Which of 12 crystals of space group P4/mmm that contain selenium has a volume per atom of 30.08 Å³ within 0.50 Å³? Volume per atom is calculated one candidate at a time with PBEsol in VASP.

Already known mean atomic mass per candidate:

```
candidate   mean atomic mass (u)
HgSnSe2                    119.3
Sn4Te3Se                   117.1
CdPb3Te3Se                 149.5
Li3TlTeSe2                  73.0
Ni2SeO                      53.1
Pb4Te2SeS                  149.4
Mg3Ag2P2Se                  53.7
Ba2ZrSnSe6                  95.8
Ba2TiSnSe6                  91.5
SrMgSe2                     67.5
CdHg3Te3Se                 147.0
CuGeTeSe                    85.7
```

For crystals of space group P4/mmm that contain selenium, earlier results link a higher mean atomic mass mostly to a larger volume per atom. The choice of candidates follows this.

For Mg3Ag2P2Se, the first candidate, volume per atom is 18.24 Å³. Below the target, so a higher mean atomic mass is tried next. HgSnSe2, at 119.3 u, gives 24.39 Å³. Since the target is undershot, the next candidate is CdPb3Te3Se, whose mean atomic mass is higher at 149.5 u, and it returns 30.77 Å³. Linear estimate for mean atomic mass: about 146.2 u. Next CdHg3Te3Se, the nearest remaining at 147.0 u: 26.13 Å³. Since the result falls short, the next pick has a higher mean atomic mass: Pb4Te2SeS at 149.4 u, yielding 30.47 Å³. Close enough to 30.08 Å³, so this is the crystal sought.